There are 10 crystals that contain magnesium to choose from. We want a band gap of 1.41 eV, with a tolerance of 0.20 eV. The unnamed code computes one candidate at a time with HSE06. A separate relaxation with PBEsol gave the crystal structures.

For every candidate, the mean atomic mass is already known. It is listed below.

```
candidate          structure  mean atomic mass (u)
MgZn4Cd3O8                Cm                  46.9
Ca2Mg4Te5S              C2/m                  70.6
MgHfAl2O6                 R3                  35.3
RbMgF3      cubic perovskite                  33.4
MgPbO3                   R3c                  55.9
MgZnO2                Pmn2_1                  30.4
MgCu2SnS4                I-4                  49.8
Mg3CdO4                   Pm                  31.2
Mg3CoO4                   Pm                  24.5
MgPbTeSe                 R3m                 109.5
```

The choice rests on earlier results for crystals that contain magnesium. There, a higher mean atomic mass mostly comes with a smaller band gap.

We start with Mg3CdO4. The result is 3.28 eV. The value is too high. We choose MgCu2SnS4, whose mean atomic mass is higher, at 49.8 u. It returns 1.44 eV. That is the crystal we wanted. The search took two runs.